At what thickness of a film with (11-20) faces does the minimum direct gap of LiBC (P6_3/mmc) come to 1.299 eV, within 0.030 eV? To answer this, we carried out revTPSS calculations with VASP 6.6.1. The geometries entering these calculations come from a prior relaxation with r2SCAN. The setting can take only the values 4.1, 5.5, 6.9 and 8.2 Å, and no other values were available for the calculations.

A first run at 4.1 Å gives 0.674 eV.

Because the first run was made at an extreme setting and its value came out too low, the search can move in one direction only. With 5.5 Å, the result is 0.892 eV.

The last step went in the right direction but not far enough, so the next run goes further, to 8.2 Å. It gives 1.281 eV.

At 8.2 Å, the result of 1.281 eV lies within the tolerance, and the search ends after three runs.